**Selecting one of the crystals that contain titanium by its density**

I looked for a crystal among 14 crystals that contain titanium with a density of 6.01 g/cm³, within 0.20 g/cm³, calculating the density for one candidate at a time with PBEsol+U in VASP 6.6.1. The table below gives the known mean atomic mass for every candidate.

```
candidate                  mean atomic mass (u)
Ba2ZrTiO6 (Amm2)                           51.0
LuTiAl2O6 (P4/mmm)                         37.3
SrTiO3 (I4/mcm)                            36.7
HfTiPb2O6 (I4mm)                           73.7
BaTiAl2O6 (R32)                            33.5
TiSnO4 (I4_1md)                            38.4
TiSnPb2O6 (Pm)                             67.7
PbTiO3 (cubic perovskite)                  60.6
TiGeO4 (Cmmm)                              30.7
TiO2 (I4_1/amd)                            26.6
BaSrTi2O6 (P4/mmm)                         41.7
HfTiPb2O6 (Pmm2)                           73.7
MgTiSb2S6 (R3)                             50.8
ZrTiS4 (P-4m2)                             44.6
```

To choose among the candidates, I relied on earlier results for crystals that contain titanium: in these, the density is mostly higher where the mean atomic mass is higher. Starting with MgTiSb2S6, I obtain 3.91 g/cm³. Since the result falls short of the target, the next candidate has a higher mean atomic mass. I took TiSnPb2O6 (67.7 u) and obtained 8.54 g/cm³. Drawing a straight line through the two most recent results gives a mean atomic mass of roughly 58.5 u. I therefore calculated PbTiO3 (60.6 u), the nearest candidate left, and obtained 8.19 g/cm³. The value is above the target. Moving to a lower mean atomic mass, I calculated Ba2ZrTiO6, whose mean atomic mass is 51.0 u, and found 6.09 g/cm³. This crystal is therefore the one I was looking for.